**Which strain along [0001] under uniaxial stress gives Cd6HgTe7 (R3m) the wanted transverse strain**

For Cd6HgTe7 (R3m), the strain along [0001] under uniaxial stress is varied until the transverse strain comes within 0.080 % of −0.675 %. All runs use RPBE in SIESTA. Only -3, -1.5, +1.5 and +3 % can be used as settings.

Starting at −3 % gives a value of 0.862 %. The last result was too high. The choice of the next setting follows from the fact that a crystal that is stretched in one direction usually shrinks across it. That setting is +1.5 %. It yields −0.354 %. A linear estimate from the last two runs puts the target near +2.7 %. The run is made at +3 %, the closest available setting. The result is −0.690 %. That is within the allowed distance from −0.675 %. The search is complete.

All runs described above are listed below in the order they were made.

| strain (%) | transverse strain (%) |
|---|---|
| −3 | 0.862 |
| 1.5 | −0.354 |
| 3 | −0.690 |